**Required pressure for a given volume per atom of Zn6WO8 (Fm-3m)**

I need the pressure at which Zn6WO8 (Fm-3m) has a volume per atom of 10.216 Å³, with a tolerance of 0.030 Å³. To find it I ran PET-OMAD-S calculations in UPET at several settings. The settings open to me are 0, 2, 4, 6 and 8 GPa. Nothing in between can be run.

A first calculation at 2 GPa yields 10.624 Å³.
The value so far is too high. Since pressure lowers the volume per atom, I moved to 4 GPa, which gave 10.469 Å³.
A linear estimate from the last two points puts the target near 7.3 GPa. I ran the closest setting, 8 GPa, and got 10.206 Å³.
This is close enough to the target of 10.216 Å³, and the search ends after three runs.